# A screen of crystals that contain zirconium for a chosen formation energy

Among 15 crystals that contain zirconium, we looked for one with a formation energy of -1.406 eV/atom, within 0.100 eV/atom. The formation energy was calculated with PBEsol in GPAW 26.7.0, candidate by candidate.

Each candidate came with a known mean atomic mass, shown below.

```json
[
  {"candidate": "SrCaZrSnO6", "structure": "P4/mmm", "mean atomic mass (u)": 43.36},
  {"candidate": "BaZrSi2", "structure": "Amm2", "mean atomic mass (u)": 71.18},
  {"candidate": "Zr3Zn", "structure": "P6_3/mmc", "mean atomic mass (u)": 84.76},
  {"candidate": "ZrV2N3", "structure": "P-3m1", "mean atomic mass (u)": 39.19},
  {"candidate": "CeZrNi4", "structure": "F-43m", "mean atomic mass (u)": 77.69},
  {"candidate": "SrZrO3", "structure": "P4/mbm", "mean atomic mass (u)": 45.37},
  {"candidate": "SrZrTiPbO6", "structure": "P4mm", "mean atomic mass (u)": 52.99},
  {"candidate": "Zr6AlCoSb", "structure": "P-62c", "mean atomic mass (u)": 83.89},
  {"candidate": "ZrFe2Ge2", "structure": "I4/mmm", "mean atomic mass (u)": 69.63},
  {"candidate": "Sr2ZrHfO6", "structure": "Pmna", "mean atomic mass (u)": 54.09},
  {"candidate": "Ba2ZrNbO6", "structure": "P4/mmm", "mean atomic mass (u)": 55.48},
  {"candidate": "ZrTi2N3", "structure": "P2/m", "mean atomic mass (u)": 38.16},
  {"candidate": "Ba2Zr7O16", "structure": "R-3", "mean atomic mass (u)": 46.77},
  {"candidate": "ZrNbSi4", "structure": "Amm2", "mean atomic mass (u)": 49.41},
  {"candidate": "Sr2ZrSnS6", "structure": "P-3m1", "mean atomic mass (u)": 57.75}
]
```

The choice followed earlier results for crystals that contain zirconium. In these, the formation energy was mostly higher where the mean atomic mass was higher.

The first candidate was Sr2ZrHfO6. Its formation energy came out as -3.400 eV/atom. That was too low. So a crystal with a higher mean atomic mass came next: Zr6AlCoSb, with 83.89 u. It gave -0.487 eV/atom. We drew a straight line through the last two results. It reached the target at a mean atomic mass of about 74.49 u. The closest remaining candidate was CeZrNi4 (77.69 u). It gave -0.353 eV/atom. This time the rule of thumb failed. CeZrNi4 was further from the target. So mean atomic mass was not all that counted, and we continued. Since the value is too high, I move to ZrFe2Ge2, whose mean atomic mass is lower at 69.63 u. The result is -0.421 eV/atom. The result was above the target. We chose Sr2ZrSnS6, whose mean atomic mass was lower at 57.75 u. It gave -1.358 eV/atom. This was the one. It met the target of -1.406 eV/atom, and the search ended after five runs.